We searched 13 films with (100) faces that contain oxygen for one with an ionisation energy of 5.48 eV, to within 0.10 eV. Candidates were calculated one after the other with PBE in Quantum ESPRESSO 7.5.

Below, the candidates are listed together with their mean nearest-neighbour distance from earlier calculations.

```
candidate,crystal structure,film,mean nearest-neighbour distance (Å)
SiGeN2O(100),P2_1,4.8 Å,1.6633
VPO4(100),I-4,10.5 Å,1.6043
Mg3Zn2O5(100),C2/m,17.5 Å,2.0571
SnO2(100),Pbcn,9.6 Å,2.0401
TiO2(100),C2/m,11.8 Å,1.8448
YScO3(100),Pnma,5.7 Å,2.0411
Sr2TiSnO6(100),I4/m,5.7 Å,2.0219
LuYV2O8(100),I-4m2,3.6 Å,1.8045
TiSiO4(100),Cmmm,6.3 Å,1.7623
LaCuSO(100),P4/nmm,6.0 Å,2.2713
TiGeO4(100),P-42_1m,4.6 Å,1.8248
ZnSnO3(100),C2/m,12.6 Å,1.9832
SrTiO3(100),I4/mcm,5.6 Å,1.9744
```

For films with (100) faces that contain oxygen, earlier results indicate that the ionisation energy is mostly lower where the mean nearest-neighbour distance is larger. The choice of candidates follows this trend.

1. For the first candidate, TiO2(100), the calculation yields an ionisation energy of 7.51 eV.
2. The value lies above the target. A crystal with a larger mean nearest-neighbour distance is therefore next: Mg3Zn2O5(100), whose mean nearest-neighbour distance is 2.0571 Å. It gives 4.26 eV.
3. A straight line through the last two results puts the target at a mean nearest-neighbour distance of about 1.9774 Å. Of the candidates left, SrTiO3(100) comes nearest (1.9744 Å), and it gives 5.47 eV.

That matches the target of 5.48 eV, so this is the crystal sought, found after three runs.